Among 9 crystals that contain oxygen, one with an effective electron mass of 0.442 mₑ, within 0.020 mₑ, is wanted. The calculations are done with LDA in Quantum ESPRESSO, candidate by candidate. The crystal structures were relaxed beforehand with PBE+D3(BJ), a different method from the one used for these calculations.

Earlier calculations give the minimum direct gap for every candidate, as shown in the following table.

```
candidate  structure  minimum direct gap (eV)
LiIO4         I4_1/a                     1.59
CaCdH4O4        P2/m                     2.56
ScAlO3           R3m                     3.03
MgSnO2          P4mm                     1.88
AlGaO3           R3m                     1.88
ZrHfTi2O8       Pmm2                     2.20
AlInO3           R3m                     0.63
HfSnO4         P-3m1                     2.27
RbBH8O7          P-1                     3.76
```

We can narrow the search with a trend seen in earlier results for crystals that contain oxygen: those with a larger minimum direct gap mostly also have a larger effective electron mass.

We begin with RbBH8O7. Its effective electron mass comes out as 2.240 mₑ. The value lies above the target. We therefore choose a crystal with a smaller minimum direct gap, namely LiIO4 (1.59 eV), which gives 0.449 mₑ. That is close enough to 0.442 mₑ, and the search among the crystals is complete.